Which share of Ga replaced by In gives AlGa3O6 (R3) a band gap of 2.79 eV, within 0.08 eV? We find out by calculation with PBE+D3(BJ) in Quantum ESPRESSO 7.5. The geometries come from an earlier relaxation with PBEsol. Only the settings 0, 33.3, 66.7 and 100 % are open to us.

The starting point is 0 %. There the value is 3.42 eV. The search starts at the edge of the range of settings. That first value is already too high. So every remaining candidate lies on one side. Next comes 33.3 %. The result is 2.76 eV. This falls within the tolerance. No further runs are needed. To hit exactly 2.79 eV, interpolation suggests a setting of about 31.8 %.